# Which biaxial strain in the (001) plane gives MgSiO3 (C2/c) the wanted minimum direct gap

The task is to find the biaxial strain in the (001) plane that gives MgSiO3 (C2/c) a minimum direct gap of 5.724 eV within 0.009 eV. Each run is an r2SCAN calculation in VASP. Only -3, -1.5, 0, +1.5 and +3 % are available as settings for the runs.

At +3 %, the first calculation gives 5.538 eV. The opening run was at the limit of the settings and gave too low a value. All other settings are therefore on the same side, and +1.5 % came next. It returned 5.598 eV.

A straight line through the last two runs reaches the target at about -1.7 %. The nearest available setting is -1.5 %, which gives 5.679 eV. A linear estimate from the last two points puts the target near -3.2 %. The closest setting that can be run is -3 %, and it gives 5.726 eV. The value is acceptably close to 5.724 eV, so no further runs are needed.